Strain along [001] under uniaxial stress as a means of setting the volume per atom of LiZnFe2As2 (P4mm)

For LiZnFe2As2 (P4mm), the strain along [001] under uniaxial stress is sought that yields a volume per atom of 13.92 Å³, with a tolerance of 0.01 Å³. Answers are obtained from PBEsol calculations carried out with GPAW. Calculations could be carried out only at -1, 0, +1 and +2 %.

The first run, at 0 %, gives 13.85 Å³.

The current value is too low. As stretching a crystal usually gives it more volume, the appropriate next setting is +1 %, for which the calculation returned 13.92 Å³.

The value thus meets the target of 13.92 Å³ within the stated tolerance, and the search ends here after two runs.